**Finding the biaxial strain in the (001) plane that gives SnO2 (I4_1/amd) a chosen density**

The question now is at which biaxial strain in the (001) plane the density of SnO2 (I4_1/amd) reaches 6.343 g/cm³, to within 0.010 g/cm³. I answer it with rigid-ion Morse calculations in LAMMPS. I can only run the calculation at -1.2, 0, +1.2 and +2.4 %, so I will restrict the search to these settings.

I begin at -1.2 %, which gives 6.376 g/cm³.

The current result is too high. I use the fact that stretching a crystal usually lowers its density, so +1.2 % is the natural next step. It gives 6.229 g/cm³.

The target lies between the results at -1.2 % and +1.2 %, so I try 0 %, which lies between the two. It gives 6.307 g/cm³.

Between -1.2 % and 0 % there is no further setting to try, and the target 6.343 g/cm³ lies between their results. Neither result is within the tolerance. I take -1.2 % as the closest, giving 6.376 g/cm³, and estimate by a straight line that -0.6 % would hit the target.